At what biaxial strain in its plane is the film height of Pt2Se3S (single layer) equal to 2.610 Å, within 0.009 Å? We settle this with PET-OMAD-S calculations in UPET 0.3.1. Keep in mind that the runs are limited to -2, -1, 0, +1 and +2 %.

A first run at 0 % comes out at 2.673 Å.
That is too high, and one run cannot tell us which way to go, so we try +2 % next. It gives 2.584 Å.
A straight line through the last two runs reaches the target at about +1.4 %. The nearest available setting is +1 %, and it gives 2.628 Å.
So the search ends without a match. Between +1 % and +2 % the result crosses 2.610 Å, yet both results miss the tolerance. We report +1 %, which gives 2.628 Å, as the closest. A linear estimate puts the target at about +1.4 %.